Which of 11 crystals that contain lutetium has a minimum direct gap of 2.72 eV, within 0.10 eV? The minimum direct gap is calculated for one candidate at a time. The calculations use PBE in Elk 10.4.9. Before these calculations, the structures were relaxed. The method for that step was PBEsol. For each candidate, the mean atomic mass is known in advance. It is shown below.

| candidate | structure | mean atomic mass (u) |
|---|---|---|
| La2LuYO6 | P3m1 | 63.8 |
| BaNa3LuSe4 | P-43m | 77.5 |
| Lu2AlGaO6 | R3 | 54.3 |
| LuYO3 | P3m1 | 62.4 |
| LuTaO4 | P-4m2 | 70.0 |
| NaLiLu2O4 | I-4m2 | 55.5 |
| LuAlO3 | P3m1 | 50.0 |
| LuAlP2 | P3m1 | 66.0 |
| NaLu2AgO4 | I-4m2 | 68.1 |
| Na3LuCdSe4 | P-43m | 74.7 |
| LaLuO3 | P3m1 | 72.4 |

Earlier results cover crystals that contain lutetium. In them, the minimum direct gap is mostly smaller where the mean atomic mass is higher. This helps decide which candidate to try.

1. The search begins with LuYO3. The minimum direct gap is 4.44 eV.
2. The value is too high. The next crystal, Na3LuCdSe4, has a higher mean atomic mass: 74.7 u. It gives 1.30 eV.
3. The last two results define a straight line. That line meets the target at a mean atomic mass near 69.1 u. So LuTaO4 is next, at 70.0 u. It yields 2.74 eV.

This is the crystal we were looking for.